Finding a band gap match among crystals that contain zinc

Search across 11 crystals that contain zinc. Target band gap: 3.5 eV ± 0.1 eV. Each candidate is run with PBE in Quantum ESPRESSO 7.5. Structures were relaxed beforehand with PBEsol.

Mean atomic mass, already available, per candidate:

| candidate | mean atomic mass (u) |
|---|---|
| Ba2ZnN2 (I4/mmm) | 73.61 |
| MnZnO3 (I4/mcm) | 33.66 |
| Mg3ZnSi4O12 (C2) | 22.13 |
| Zr2ZnNiGe2 (Immm) | 75.30 |
| MgZnW2O6 (R3) | 55.34 |
| Zn3CdS4 (Pm) | 54.60 |
| Zn4HgAs3 (P4/mmm) | 85.86 |
| ZnSiN2 (Pna2_1) | 30.37 |
| MgZnO2 (R-3m) | 30.42 |
| Zn2Hg2SeS3 (P3m1) | 88.39 |
| ZnGeN2 (Pna2_1) | 41.51 |

For crystals that contain zinc, a higher mean atomic mass has mostly gone with a smaller band gap in earlier results. That trend steers the selection.

1. Run 1, Zn2Hg2SeS3: 0.0 eV.
2. This lies below the target. A crystal with a lower mean atomic mass is tried next: MnZnO3, at 33.66 u. The result is 0.3 eV.
3. Result too low. Next candidate Mg3ZnSi4O12, mean atomic mass 22.13 u, lower than before. Result 4.3 eV.
4. Straight-line estimate for mean atomic mass: 24.44 u. Of the remaining crystals, ZnSiN2 (30.37 u) comes closest. Result 3.5 eV.

This crystal meets the target within tolerance. The search stops here.